For Fe4Co5Pt (Cmmm), the question was at which strain along [001] under uniaxial stress its uniaxial stress would equal 2.24 GPa, within 0.20 GPa. It was answered with PBEsol calculations run in VASP. The calculations could be set up only at the following settings: -1, -0.5, +0.5 and +1 %.

A first run was made at −1 %, giving −2.07 GPa. The value so far was too low. Since more stretching needs more tensile stress, the next run used +0.5 %, which gave 1.15 GPa. A linear estimate from the last two runs put the target at about +1.01 %, so the next run was at +1 %, the closest setting available. It gave 2.33 GPa. Since this lay within the tolerance, the search was complete.